On the strain along [001] under uniaxial stress at which Zn4CdSe5 (I-4m2) attains a set volume per atom

Sought: the strain along [001] under uniaxial stress at which the volume per atom of Zn4CdSe5 (I-4m2) reaches 24.867 Å³, within 0.008 Å³. This is answered by calculations with MACE-MPA-0 in MACE 0.3.16. No settings other than -3, -2, -1 and 0 % are available for runs.

The first run is made at 0 %. Result: 24.918 Å³. The value so far is too high. Since stretching a crystal usually gives it more volume, -2 % was run next. It gave 24.814 Å³.

A linear estimate from the last two runs puts the target near -1.0 %. The closest setting available is -1 %, which gives 24.866 Å³. This result lies within the tolerance, so no further runs are needed. Total: three runs.